The question addressed here is which of 11 crystals with the zinc-blende structure has a band gap of 2.125 eV, within 0.100 eV. The band gap is calculated with mBJ in VASP for one candidate at a time. Structural relaxation had been performed earlier with PBEsol, and the resulting crystal structures were used as they were. For all candidates the mean atomic mass is known in advance, as the following table shows.

| candidate | mean atomic mass (u) |
|---|---|
| BP | 20.89 |
| GaN | 41.87 |
| AlSb | 74.37 |
| HgTe | 164.09 |
| GaSb | 95.74 |
| BeSe | 43.99 |
| InN | 64.41 |
| MgSe | 51.64 |
| AlAs | 50.95 |
| CdSe | 95.69 |
| MgO | 20.15 |

Among crystals with the zinc-blende structure, a higher mean atomic mass has mostly gone together with a smaller band gap in earlier results, which provides a guide for the search. The first candidate is GaSb, and its band gap is calculated to be 0.892 eV. This falls short of the target, and the search therefore turns to a crystal with a lower mean atomic mass, namely InN (64.41 u). Its result is 0.640 eV. With InN, the result moves away from the target rather than towards it, indicating that the mean atomic mass is not the whole story. The search continues with the remaining candidates. Because the value is below the target, BP is tried next, since its mean atomic mass of 20.89 u is lower. It returns 2.063 eV. This crystal thus meets the target of 2.125 eV, which concludes the search.